Setting the minimum direct gap of WMoSe4 (P-6m2) by varying the biaxial strain in the (0001) plane

Our question concerns WMoSe4 (P-6m2): which biaxial strain in the (0001) plane yields a minimum direct gap of 1.284 eV within 0.020 eV? We proceed by running LDA calculations in SIESTA. Calculations are available only at -1.2, 0, +1.2 and +2.4 %, so the answer has to be one of these settings.

Starting at −1.2 %, we find 1.511 eV. Starting from the end of the range gave a value that was too high. That leaves settings on one side only. With 0 % the result is 1.387 eV.

The linear estimate from the last two runs is about +1.0 %. The nearest setting we can use is +1.2 %, giving 1.272 eV. This lies within the tolerance, so 1.284 eV counts as reached after three runs in total.